The task: find one of 11 crystals that contain carbon whose band gap is 3.2 eV, within 0.2 eV. We calculate candidates one by one with r2SCAN in VASP 6.6.1. We take the structures as relaxed with r2SCAN+D3(BJ). For all candidates the mean atomic mass is known in advance. Here it is:

| candidate | structure | mean atomic mass (u) |
|---|---|---|
| Hf2Te2C | I4/mmm | 125 |
| H11C19 | P2_1/c | 8 |
| Nb2CS2 | R-3m | 52 |
| Te2C | rutile | 89 |
| H9C12S2NO | P2_1/c | 10 |
| Hf2CO2 | I4/mmm | 80 |
| AgC2N3 | Cmcm | 29 |
| CuC2N3 | Cmcm | 22 |
| CO2 | rutile | 15 |
| Se2C | rutile | 57 |
| CSO | R3m | 20 |

Earlier results for crystals that contain carbon show that those with a higher mean atomic mass mostly have a smaller band gap. We use this to guide the choice.

1. The search begins with CO2, at a band gap of 7.3 eV.
2. This is too high. So we pick a crystal with a higher mean atomic mass: Hf2CO2, with 80 u. It gives 0.0 eV.
3. A straight line through the two latest results points to a mean atomic mass near 52 u. The remaining candidate closest to this is Nb2CS2 (52 u). The calculation yields 0.0 eV.
4. The result lies below the target. The next candidate needs a lower mean atomic mass. We take CSO (20 u) and get 5.1 eV.
5. A straight line through the last two results puts the target at a mean atomic mass of about 32 u. AgC2N3 comes nearest among those left, with 29 u. It gives 3.2 eV.

This crystal fits the target of 3.2 eV. We end the search here.